It is asked at which biaxial strain in the (0001) plane the strain normal to the plane of AlGa2InO6 (R3) reaches -0.78 %, within 0.08 %. The question is answered by calculations with MACE-MPA-0 in MACE 0.3.16. The settings open to calculation are restricted to -1, -0.5, +0.5 and +1 %.

At -1 %, the first run yields 0.76 %.
The value obtained so far is too high. Since a crystal that is stretched in a plane usually gets thinner across it, the next run is made at -0.5 %, which gives 0.37 %.
A linear estimate from the last two runs places the target at about +0.97 %. The run is therefore made at +1 %, the nearest available setting, and yields -0.75 %.
This is within the tolerance, and the search ends.